This exercise looks for a density of 7.832 g/cm³, within 0.300 g/cm³, among 13 crystals of space group P4/mmm that contain ruthenium. Candidates are run one after the other with MACE-MPA-0 in MACE.

Each candidate's mean atomic mass is already available. The table lists it.

```
candidate   mean atomic mass (u)
Co2PtRuSi8                 53.22
Ta2Al5Ru                   74.73
Al5CoRu4                   59.81
Cd6PtRuC2                  99.46
Co2NiRuSi8                 41.86
IrRuSi2                    87.36
Ba2VRuO6                   52.27
Ru2Pb2O5                   77.39
Nb2PtRu                   120.49
Ba3ZrRu2O9                 56.62
CoRu2W                    111.23
Co2PdRuSi8                 45.84
BaCa2Ru3O9                 44.31
```

Within crystals of space group P4/mmm that contain ruthenium, earlier results show that the density is mostly higher when the mean atomic mass is higher. Candidates are chosen with this in mind.

The search begins with BaCa2Ru3O9, which gives 5.848 g/cm³. The result falls short of the target. We pick a crystal with a higher mean atomic mass, Al5CoRu4 at 59.81 u, and obtain 7.498 g/cm³. This is too low, so the next candidate has a higher mean atomic mass: Ta2Al5Ru, with 74.73 u. It gives 7.979 g/cm³. This crystal is the one that was looked for, and the search ends.